## B4SbP3 (P-43m): the biaxial strain in the (110) plane for a given band gap

The question is which biaxial strain in the (110) plane brings the band gap of B4SbP3 (P-43m) to 1.30 eV within 0.01 eV. It is answered by runs with HSE06@PBE in GPAW. The geometries come from an earlier relaxation with PBE. Runs are possible only at 0, +1, +2 and +3 %.

The search begins at 0 %, which gives 1.59 eV. The first run used a setting at one end of the range. Its value was too high. Only settings on one side remain. The next run uses +2 %. It gives 1.39 eV. A straight line through the last two runs reaches the target near +2.9 %. The nearest available setting is +3 %, which gives 1.30 eV. This meets the target of 1.30 eV. The search took three runs.

The following table gives all runs in sequence.

```
strain (%)  band gap (eV)
0                    1.59
2                    1.39
3                    1.30
```